To find the biaxial strain in the (001) plane that gives GeO2 (rutile) an elastic constant C33 of 537.0 GPa (within 0.6 GPa), I ran Quantum ESPRESSO with PBEsol at several settings. The calculations can only be done at -1.5, -0.75, 0, +0.75 and +1.5 %, so those are the values to pick from.

The first run, at 0 %, gave 534.3 GPa. The value was too low. With one point I didn't know the direction, so I tried -1.5 %. That gave 527.5 GPa. A linear estimate from the last two runs puts the target near +0.60 %. I used +0.75 %, the closest setting available. The result was 537.3 GPa. This lies within the tolerance of the target. The search took three runs.